# Finding the biaxial strain in the (001) plane that gives SiC7 (P-43m) the wanted volume per atom

At which biaxial strain in the (001) plane does the volume per atom of SiC7 (P-43m) reach 7.10 Å³, within 0.02 Å³? To answer this, we ran PET-MAD-S 1.6 calculations in UPET. Keep in mind that results exist only at -1, 0, +1 and +2 %.

The search begins at 0 %, with a result of 6.87 Å³. So far the result is too low. We know that stretching a crystal usually gives it more volume, so the search moves to +2 %. That run gives 7.09 Å³. It is within the tolerance, so the search is done after two runs.